### Determination of the biaxial strain in the (001) plane that yields a target minimum direct gap in Si (diamond)

The question addressed here is at which biaxial strain in the (001) plane the minimum direct gap of Si (diamond) reaches 3.93 eV, within 0.01 eV. It is answered by PBE0 calculations in Quantum ESPRESSO. All values refer to crystal structures that had been relaxed with PBEsol in an earlier step. Calculations can be carried out only at -2.25, -1.5, -0.75 and 0 %.

The first run, at 0 %, gives 3.97 eV. The search began at an extreme of the available settings. The value obtained there was too high, which leaves only settings on one side. Of these, -1.5 % is taken next and gives 3.88 eV. Linear estimation from the last two results places the target near -0.67 %. The closest setting available is -0.75 %, where the value is 3.93 eV. This value meets the target of 3.93 eV within the tolerance, and no further run is needed.